For B3AsP2 (Pmm2), we look for the pressure at which the lattice parameter a comes to 3.280 Å, within 0.005 Å. Each run is a calculation with PET-OMat-S in UPET. Calculations are available only at the following settings: 0, 4, 8 and 16 GPa.

At 16 GPa, the first calculation gives 3.181 Å. The value so far is too low. Since pressure usually shortens the lattice parameters, the next setting should lie on the side this indicates, so we try 8 GPa. It gives 3.226 Å. If we draw a straight line through the last two results, it meets the target near -1.6 GPa. We run at 0 GPa, the closest setting available, and obtain 3.282 Å. This is within the tolerance of the target, so the search ends here.